### How we picked a crystal by its ionisation energy from films that contain boron

The search ran over 9 films that contain boron, looking for an ionisation energy of 5.44 eV within 0.06 eV. Candidates were calculated one after another with PBE in VASP.

Earlier calculations had already given us the mean nearest-neighbour distance of all the candidates. They are listed here.

\begin{tabular}{lrrr}
\hline
candidate & crystal structure & film & mean nearest-neighbour distance (Å) \\
\hline
InBPN(11-20) & R3m & 10.2 Å & 1.78 \\
BSb(110) & zinc blende & 3.7 Å & 2.20 \\
InBBiAs(11-20) & R3m & 4.1 Å & 2.25 \\
B3AsN2(100) & Imm2 & 8.6 Å & 1.63 \\
Al5B5P2N8(11-20) & – & 7 Å, P at the surface & 1.65 \\
CsNa2BO3(100) & Pmmn & 14.7 Å & 1.90 \\
InB2Sb3(100) & Imm2 & 3.9 Å & 2.33 \\
LaBO3(010) & P2\_1/m & 10.3 Å & 1.58 \\
Ca3BN3(110) & P4/mmm & 12.6 Å & 1.90 \\
\hline
\end{tabular}

We relied on a trend from earlier results for films that contain boron: a larger mean nearest-neighbour distance mostly came with a lower ionisation energy.

1. Our first calculation was for LaBO3(010) and gave an ionisation energy of 6.38 eV.
2. That was too high, so the next crystal had a larger mean nearest-neighbour distance. It was CsNa2BO3(100), with 1.90 Å, and it gave 4.10 eV.
3. The linear estimate from the last two results gave a mean nearest-neighbour distance of about 1.71 Å for the target. Nearest among the rest was Al5B5P2N8(11-20), at 1.65 Å, with a result of 5.31 eV.
4. Going by a straight line through the two latest results, we wanted a mean nearest-neighbour distance near 1.62 Å. That pointed to B3AsN2(100), with 1.63 Å, which gave 5.72 eV.

So this is where the search ended. From the results so far and the rule we followed, the crystal we wanted should have had a mean nearest-neighbour distance between 1.63 Å and 1.65 Å, but none of the untried candidates fell in that range. The closest we got was Al5B5P2N8(11-20), at 5.31 eV, and that was after four runs.